Using the unnamed code at the r2SCAN level, we looked for a crystal among 14 selenium-doped crystals whose gap between filled and empty levels is 0.925 eV, within 0.200 eV, one calculation at a time. For each candidate, the distance to the site's neighbours from earlier calculations is as follows:

| candidate | crystal structure | defect | mean distance to neighbours (Å) |
|---|---|---|---|
| ZnS | P6_3mc | Se-doped, cell of 48 atoms | 2.418 |
| TiO2 | P4_2/mnm | Se-doped, cell of 48 atoms | 2.421 |
| Ga4SbAsP2 | R3m | Se-doped, cell of 32 atoms | 2.566 |
| BeO | P4_2/mnm | Se-doped, cell of 32 atoms | 2.026 |
| SiO2 | P3_221 | Se-doped, cell of 27 atoms | 2.240 |
| CdAg2SiS4 | Pmn2_1 | Se-doped, cell of 32 atoms | 2.267 |
| SrAl4O7 | C2/c | Se-doped, cell of 24 atoms | 2.373 |
| CuBS2 | I-42d | Se-doped, cell of 32 atoms | 2.068 |
| Al4SbAsP2 | Pm | Se-doped, cell of 32 atoms | 2.554 |
| Ba2LaRuO6 | R-3 | Se-doped, cell of 30 atoms | 2.472 |
| Zn3P2 | P4_2/nmc | Se-doped, cell of 40 atoms | 2.473 |
| CaV2O6 | C2/m | Se-doped, cell of 54 atoms | 2.189 |
| ZnAg2SiS4 | Pc | Se-doped, cell of 32 atoms | 2.516 |
| Ag3AsS4 | Pmn2_1 | Se-doped, cell of 32 atoms | 2.596 |

For selenium-doped crystals, earlier results show that a larger distance to the site's neighbours mostly goes with a smaller gap between filled and empty levels. The choice of candidate follows this.

We began with Se-doped Zn3P2, which gives 0.000 eV.

The result is below the target, so we moved to Se-doped SrAl4O7, whose distance to the site's neighbours is smaller at 2.373 Å. It gives 3.858 eV.

Linearly, the target should lie at a distance to the site's neighbours of about 2.449 Å. The nearest remaining crystal is Se-doped Ba2LaRuO6 (2.472 Å), which gives 0.736 eV.

So this is the one, and the search is complete after three runs.